## Finding the biaxial strain in the (0001) plane that gives ZrHf2Se6 (P-3m1) the volume per atom we want

At what biaxial strain in the (0001) plane does the volume per atom of ZrHf2Se6 (P-3m1) reach 23.86 Å³, to within 0.09 Å³? In this example we answer that question with PET-OMat-S+D3(BJ) calculations in UPET 0.3.1. We are limited to a fixed set of settings here, namely -2.4, -1.2, 0, +1.2 and +2.4 %, so no other values can be chosen.

Our first calculation is at 0 %. The result is 24.30 Å³. So far the value is too high. Since stretching a crystal usually gives it more volume, the next setting to try is -2.4 %, which gives 23.43 Å³. A linear estimate from the last two runs points to about -1.2 %. The nearest setting we can use is -1.2 %, and it gives 23.86 Å³. This lies within the tolerance, so the search is finished after three runs.

The runs discussed above are collected in the table below, in the order in which they were carried out.

| strain (%) | volume per atom (Å³) |
|---|---|
| 0 | 24.30 |
| -2.4 | 23.43 |
| -1.2 | 23.86 |